My question here is simple: what pressure brings the mean nearest-neighbour distance of ZrPbSeO2 (P4/mmm) to 2.3530 Å, give or take 0.0020 Å? To find out, I ran PBEsol calculations in VASP. Only the following settings could be computed: 0, 2.5, 5 and 7.5 GPa.

The first calculation, at 0 GPa, comes out at 2.3705 Å. So far the value was too high. It is well established that pressure usually brings the atoms closer together, so the next setting to try was 5 GPa, and it gave 2.3397 Å. A straight line through the last two runs reaches the target at about 2.8 GPa. The nearest setting available is 2.5 GPa, and it gives 2.3543 Å. With 2.3543 Å at 2.5 GPa, I have reached 2.3530 Å within the tolerance, after three runs.